## Screening sheets that contain tin by minimum direct gap

This search goes through 11 sheets that contain tin one at a time, calculating the minimum direct gap with rev-vdW-DF2 in VASP 6.6.1, until one reaches 1.478 eV within 0.080 eV. Earlier calculations give the mean nearest-neighbour distance of each candidate:

```
candidate	form	mean nearest-neighbour distance (Å)
SnSb2Te4	parallel, Te over Sb	3.08
SnSeS	single layer	2.65
Pt2SnS6	2 layers	2.42
V2Sn3O8	single layer	1.82
PbSnS2	single layer	2.63
CdSnS2	3 layers	2.56
SnBiSbS4	2 layers	2.79
Ge3SnSe4	2 layers	2.59
CaSnI2F2	2 layers	2.71
HfSnO3	single layer	2.10
SnPbCl2O2	single layer	2.22
```

The choice is guided by earlier results for sheets that contain tin: in these, a larger mean nearest-neighbour distance usually comes with a smaller minimum direct gap. The search starts with SnPbCl2O2, giving 2.544 eV. The value is too high, so the next candidate, Ge3SnSe4, has a larger mean nearest-neighbour distance (2.59 Å). It yields 1.091 eV. A straight line through the last two results puts the target at a mean nearest-neighbour distance of about 2.49 Å. Of those left, CdSnS2 comes nearest (2.56 Å), and it gives 0.410 eV. With CdSnS2 the result drifted away from the target, against expectation from the mean nearest-neighbour distance. So the mean nearest-neighbour distance is not all that counts, and we went on. Since the value falls short, we chose Pt2SnS6, with a smaller mean nearest-neighbour distance of 2.42 Å, and obtained 1.428 eV. This crystal matches the target of 1.478 eV, and the search stops.